# Screening crystals that contain magnesium for a set longitudinal speed of sound

Which of 11 crystals that contain magnesium has a longitudinal speed of sound of 5.8 km/s, within 0.1 km/s? We calculate the longitudinal speed of sound of one candidate at a time with PBEsol in VASP 6.6.1. We already know the mean atomic mass for all candidates. Here are the values.

| candidate | structure | mean atomic mass (u) |
|---|---|---|
| SrMg2As2 | P-3m1 | 57.21 |
| Mg2Zn2SeS3 | P3m1 | 44.32 |
| MgHgS2 | R3m | 72.25 |
| Mg2Ni3B | R-3m | 39.25 |
| Mg2ZnCdSeS3 | Amm2 | 50.19 |
| BaMgC2O6 | R-3m | 28.17 |
| Mg4CdS5 | I-4m2 | 36.99 |
| Mg2ZnCdS4 | Pm | 44.33 |
| Mg3In | Cu3Au type | 46.93 |
| SrMg2InGe | I4mm | 64.74 |
| Mg4AgPd3Sb4 | P-43m | 84.28 |

Among crystals that contain magnesium, a higher mean atomic mass mostly goes with a lower longitudinal speed of sound, according to earlier results. The search uses this to pick its next candidate.

1. First up is Mg2ZnCdSeS3, yielding 4.9 km/s.
2. Since the value lies below the target, we choose BaMgC2O6 for its lower mean atomic mass, 28.17 u. Its result is 5.7 km/s.

With that, the search finds its crystal and ends.